For Al8Ni5Cu2Ir (Cmmm), we are looking for the biaxial strain in the (001) plane that gives a volume per atom of 12.0 Å³ within 0.1 Å³. Each run is an r2SCAN calculation in VASP 6.6.1. Only -1, 0, +1 and +2 % are open to us as settings for the runs.

At 0 %, the starting point, the result is 12.3 Å³.

So far the result is too high. Since stretching a crystal usually gives it more volume, we moved to -1 % next, and that gave 12.1 Å³. That result falls inside the tolerance, which completes the search.